The target is an ionisation energy of 6.762 eV, with a tolerance of 0.070 eV. We compute candidates from 15 films that contain magnesium one after the other, using HSE06@PBE in GPAW. The structures come from a prior relaxation with r2SCAN.

We take the band gap of each candidate from earlier calculations and collect it in the table below.

```
candidate           crystal structure    film  band gap (eV)
MgO(10-10)                   wurtzite  14.3 Å          4.530
MgHg2Te3(100)                   I-4m2   9.2 Å          1.662
Sr2MgWO6(100)                    I4/m   8.2 Å          3.714
MgCdSe2(11-20)                    R3m   6.5 Å          2.842
SrMgSe2(110)                   P4/mmm   5.9 Å          2.342
MgCd2Te2Se(11-20)                P3m1   6.7 Å          2.509
Mg2SeS(100)                      Pmmn   3.8 Å          2.897
MgZnTe2(11-20)                    R3m   6.6 Å          2.667
Mg2Zn4Te3S3(010)                   Cm  12.4 Å          2.579
Mg2Si(111)               antifluorite   3.7 Å          1.308
MgCdS2(11-20)                    P3m1  12.2 Å          3.249
MgZn2Te3(100)                    Imm2   8.7 Å          2.869
Mg2Cd2HgTeSe4(100)                 C2   9.7 Å          1.869
MgTe2(110)                       Pa-3   7.4 Å          1.627
BaMgC2O6(11-20)                  R-3m   5.0 Å          5.759
```

Earlier results indicate that, among films that contain magnesium, the ionisation energy is mostly higher when the band gap is larger. We let this guide the search.

Candidate one is Sr2MgWO6(100), which yields 6.565 eV.

The result lies below the target. We move to a larger band gap and choose MgO(10-10) (4.530 eV), which yields 6.735 eV.

This crystal matches the target of 6.762 eV, and the search stops after two runs.